It was to be determined at which biaxial strain in the (0001) plane the density of states near the Fermi level of VSeS (P3m1) comes to 0.474 states/eV per atom within 0.004 states/eV per atom. Calculations were performed with VASP at the PBE+D3(BJ) level. The accessible settings are restricted to -2, -1, 0, +1 and +2 %, and no runs are possible at any other value.

At -2 %, a value of 0.557 states/eV per atom was obtained in the first run. A value above the target was obtained in the first run, which used a setting at one end of the range. The search is therefore continued on the one remaining side, with 0 %. The result is 0.504 states/eV per atom. Drawing a straight line through the last two points yields about +1.1 % for the target. The next run was therefore performed at +1 %, giving 0.488 states/eV per atom. A straight line through the last two runs reaches the target at about +1.9 %. The nearest available setting, +2 %, was used next and gave 0.476 states/eV per atom. The target of 0.474 states/eV per atom is thus met within the tolerance, and the search is ended after four runs.